For SrCaTi2O6 (Cmmm), I searched for the biaxial strain in the (001) plane that gives a strain normal to the plane of -0.7 % within 0.1 %, using calculations with RPBE+U in the unnamed plane-wave code. I could only run the calculations at -2, -1, +1 and +2 %.

I began with a run at -2 %, which gave 1.5 %. The value so far was too high. Since a crystal that is stretched in a plane usually gets thinner across it, I moved to +1 %, which gave -0.7 %. Since this lies within the tolerance, I took it as the final result and stopped.